The band gap of FeSeS (Pmn2_1) should come to 0.409 eV, within 0.020 eV. Runs with PBE in FLEUR search for the biaxial strain in the (100) plane that gives it. All crystal structures had been relaxed with another method, PBEsol, before these runs. Calculations can be done at -2.4, -1.2, 0, +1.2 and +2.4 % and at no other settings.

The first run, at +1.2 %, gives 0.503 eV. The result is too high. To find the direction, a second run is made at 0 %, which gives 0.603 eV. A straight line through the two latest runs hits the target at about +2.3 %. At +2.4 %, the nearest available setting, the result is 0.409 eV. This is within tolerance of the target, so the search ends.

The runs described above are listed below in the order they were made.

| strain (%) | band gap (eV) |
|---|---|
| 1.2 | 0.503 |
| 0 | 0.603 |
| 2.4 | 0.409 |